This entry records a search over biaxial strain in the (001) plane for CaLiMg2 (P4/mmm). The target is a volume per atom of 26.11 Å³, within 0.06 Å³, and each run is an SCAN calculation in VASP 6.6.1. The available runs cover 0, +1.2, +2.4 and +3.6 % and nothing in between.

I start at +2.4 % and get 26.59 Å³.
At this point the value was too high, and it is known that stretching a crystal usually gives it more volume. Following that, I tried +1.2 %, which gave 26.11 Å³.
That is within the tolerance, so I ended the search here after two runs.